At which strain along [100] under uniaxial stress does the mean nearest-neighbour distance of Y2Sc4InN7 (Cm) reach 2.2322 Å, within 0.0010 Å? To answer this, we ran PET-OMAD-S calculations in UPET. The available runs cover -2.25, -1.5, -0.75 and 0 %, and nothing in between or beyond.

The search begins at 0 %, with a result of 2.2483 Å. The value so far is too high. Since stretching a crystal usually moves its atoms apart, the next setting to try is −0.75 %, which gives 2.2410 Å.

From the last two runs, a linear estimate gives roughly −1.65 %. The next run is at −1.5 %, the nearest available, and gives 2.2321 Å. This lands within the tolerance around the target of 2.2322 Å, so no further runs are needed.